Our task is to find the biaxial strain in the (0001) plane that brings the maximum zone-centre phonon frequency without LO shift of AlInAsP (R3m) to 382.27 cm⁻¹, within 0.90 cm⁻¹. Each trial is a calculation with PBEsol, run in VASP. Runs can only be made at -1.5, -1, -0.5 and 0 %.

A first calculation at 0 % gives 377.01 cm⁻¹. The opening run, at one extreme of the settings, fell short of the target. Because of this, only settings on one side are left. We try -1 % next and obtain 388.56 cm⁻¹.

The last two runs define a straight line. It meets the target at about -0.46 %, so we take the nearest setting, -0.5 %. The result is 382.83 cm⁻¹. This meets the target of 382.27 cm⁻¹ within the tolerance. The search took three runs.

The table below lists every run described above, in the order in which it was made.

| strain (%) | max. phonon at Γ, no LO shift (cm⁻¹) |
|---|---|
| 0 | 377.01 |
| -1 | 388.56 |
| -0.5 | 382.83 |